This section looks for a volume per atom of 16.6 Å³, to within 0.6 Å³, among 15 crystals of two elements. The volume per atom of each candidate is computed separately with LDA in the unnamed code.

For all candidates, the mean atomic mass is known in advance:

```
candidate   structure  mean atomic mass (u)
FeO         rock salt                  35.9
BAs         rock salt                  42.9
BaTe        rock salt                 132.5
SnC2           I4/mmm                  47.6
LaS         rock salt                  85.5
CoSn2          I4/mcm                  98.8
ZrPt3      Cu3Au type                 169.1
YbH3            Fm-3m                  44.0
OsMo          WC type                 143.1
Ag2O            Pn-3m                  77.2
ScZr          WC type                  68.1
CuO              C2/c                  39.8
SiO2             Ia-3                  20.0
LiGa            Fd-3m                  38.3
NbRh           P4/mmm                  97.9
```

For crystals of two elements, earlier results indicate that the volume per atom is mostly larger where the mean atomic mass is higher. The choice of candidates follows this.

The search begins with ScZr. Its volume per atom is 22.0 Å³. This is too high, so a crystal with a lower mean atomic mass is next: LiGa, with a mean atomic mass of 38.3 u. It gives 13.9 Å³. Joining the last two results by a straight line gives about 48.2 u as the mean atomic mass for the target. SnC2, with 47.6 u, is nearest among those left and gives 16.7 Å³. This result lies within the tolerance, so this crystal is the one looked for.